Locating the shear strain between [11-20] and [1-100] at which Zn6CdHgS8 (P3m1) attains a given minimum direct gap

For Zn6CdHgS8 (P3m1), the question is which shear strain between [11-20] and [1-100] brings the minimum direct gap to 0.702 eV, within 0.006 eV. This is answered by calculations with PBEsol in VASP. Runs are limited to 0, +2.25, +4.5 and +6.75 %, and no intermediate settings are available.

At +4.5 %, the starting point, the result is 0.742 eV. This is too high, and a single run does not show which way to go, so a second run is made at 0 %. It gives 0.824 eV. A straight line through the last two runs reaches the target at about +6.7 %. The nearest available setting is +6.75 %, which gives 0.699 eV. The result is within the tolerance of the target value, so no further runs are needed.

The table below gives the complete set of runs described here, in chronological order.

<table>
<tr><th>strain (%)</th><th>minimum direct gap (eV)</th></tr>
<tr><td>4.5</td><td>0.742</td></tr>
<tr><td>0</td><td>0.824</td></tr>
<tr><td>6.75</td><td>0.699</td></tr>
</table>